### Which of the crystals of three elements has the mean nearest-neighbour distance we need

Out of 13 crystals of three elements, we want the one with a mean nearest-neighbour distance of 1.89 Å within 0.04 Å. The mean nearest-neighbour distance comes from SevenNet-l3i5 calculations in SevenNet, done candidate by candidate.

The candidates and their known mean atomic mass are listed in the table below.

\begin{tabular}{lrr}
\hline
candidate & structure & mean atomic mass (u) \\
\hline
MnCdTe2 & P312 & 105.6 \\
InB3N4 & P3m1 & 25.4 \\
MgZnCu & Imma & 51.1 \\
ZrTiSi4 & Amm2 & 41.9 \\
SrHg2Si2 & Imm2 & 109.0 \\
ReMoO6 & Pmm2 & 47.3 \\
Gd2SeO & R-3m & 102.4 \\
In3AsN2 & Imm2 & 74.6 \\
Ir2SiGe & Pmn2\_1 & 121.3 \\
Cd2PbS3 & Imm2 & 88.0 \\
Ru4GeC3 & R3m & 64.1 \\
GaAsO4 & P3\_121 & 34.8 \\
CsW3O9 & P6/mmm & 63.7 \\
\hline
\end{tabular}

Earlier results tell us that for crystals of three elements, the mean nearest-neighbour distance is mostly larger when the mean atomic mass is higher. That guides the choice here.

The first candidate is Ru4GeC3. Its mean nearest-neighbour distance comes out as 1.99 Å.

The result is above the target. We move to a lower mean atomic mass and pick MgZnCu (51.1 u), which gives 2.67 Å.

This goes against our rule of thumb: MgZnCu took us away from the target. So the mean atomic mass is only a rough guide, and the search goes on. To bring the value down we choose a lower mean atomic mass: InB3N4 has 25.4 u and gives 1.62 Å.

A linear estimate from the last two results points to a mean atomic mass of about 32.0 u. The closest remaining candidate is GaAsO4, at 34.8 u. It gives 1.74 Å.

Fitting a straight line to the last two results gives an estimated mean atomic mass of 46.5 u. ReMoO6, at 47.3 u, is the best match left. It yields 1.87 Å.

This is close enough to the target of 1.89 Å, and the search ends with this crystal after five runs.